At which biaxial strain in the (100) plane does the volume per atom of HfTiC2 (C2/m) reach 11.478 Å³, within 0.030 Å³? Calculations with PET-OMAD-S in UPET answer this. The choice is limited to 0, +1.2, +2.4 and +3.6 %, since runs are possible only there.

A first run at 0 % yields 11.131 Å³. So far the result is too low, and stretching a crystal usually gives it more volume. The search therefore continues with +1.2 %, giving 11.307 Å³. The last two runs, joined by a straight line, point to about +2.4 %. At +2.4 %, the nearest available setting, the value is 11.495 Å³. This is within the tolerance, so the search ends after three runs.

The complete set of runs, in chronological order, is given in the table.

```json
[
  {"strain (%)": 0, "volume per atom (Å³)": 11.131},
  {"strain (%)": 1.2, "volume per atom (Å³)": 11.307},
  {"strain (%)": 2.4, "volume per atom (Å³)": 11.495}
]
```